**Screening crystals of space group Pmm2 that contain nitrogen by minimum optical phonon frequency**

Here we search 13 crystals of space group Pmm2 that contain nitrogen for a minimum optical phonon frequency of 68.49 cm⁻¹, to within 6.00 cm⁻¹. Each candidate is calculated in turn with PBEsol, using the unnamed code.

Here is the bulk modulus for each candidate, taken from earlier calculations.

| candidate | bulk modulus (GPa) |
|---|---|
| TaWMo2N4 | 377.2 |
| TaMoCN | 363.8 |
| ZrHfTi2N4 | 275.8 |
| GaIn3Sb3N | 56.4 |
| HfTi2TaN4 | 301.2 |
| Ta2NbVN4 | 347.7 |
| HfTa2NbN4 | 323.5 |
| VMoN2 | 368.4 |
| WMoSiN | 269.9 |
| AlGaBiN | 72.1 |
| NbMoN2 | 358.3 |
| TaMoN2 | 366.3 |
| TiNbN2 | 301.5 |

The choice is guided by a trend seen earlier for crystals of space group Pmm2 that contain nitrogen: those with a higher bulk modulus tend to have a higher minimum optical phonon frequency.

1. Candidate one is TiNbN2, and it gives 223.08 cm⁻¹.
2. Too high, so the next pick has a lower bulk modulus. That is GaIn3Sb3N, at 56.4 GPa, and it comes out at 28.19 cm⁻¹.
3. A straight line through the last two results puts the target at a bulk modulus of about 107.1 GPa. Of the crystals left, AlGaBiN comes nearest, at 72.1 GPa, and gives 68.79 cm⁻¹.

This crystal meets the target, so the search is done.